# Crystals that contain silicon: selecting by volume per atom

Which of these 14 crystals that contain silicon has a volume per atom of 16.43 Å³, within 0.20 Å³? Each candidate is calculated in turn, with PBE in VASP 6.6.1.

The table gives the mean atomic mass, known for all candidates.

\begin{tabular}{lrr}
\hline
candidate & structure & mean atomic mass (u) \\
\hline
ZnIr2Si2 & P-3m1 & 101.20 \\
LaScSi2Ge2 & P2 & 64.22 \\
Zr2Si3C5 & R3m & 32.68 \\
ScInSi2O7 & C2 & 29.81 \\
SiC & zinc blende & 20.05 \\
Ta8Si7C & Fm-3m & 103.51 \\
HfSi & Cmmm & 103.29 \\
CaCo2Si3 & P6/mmm & 40.37 \\
VSi2 & P6\_422 & 35.70 \\
Fe3Si3P & Pnma & 40.39 \\
ZrFePdSi2 & I-4m2 & 61.93 \\
ZrHfCo4Si4 & C2/m & 61.78 \\
NiRuSiGe & Pm & 65.12 \\
DyFe2SiC & Cmcm & 62.86 \\
\hline
\end{tabular}

For crystals that contain silicon, a higher mean atomic mass mostly goes with a larger volume per atom. We use this to pick the next candidate.

First candidate: ZrHfCo4Si4, giving 13.44 Å³. Too low. Next comes a crystal with a higher mean atomic mass, ZnIr2Si2 (101.20 u). Result: 15.24 Å³. The value falls short. The choice moves to a higher mean atomic mass: Ta8Si7C, at 103.51 u. It gives 16.50 Å³. The tolerance is met, so this is the crystal we wanted.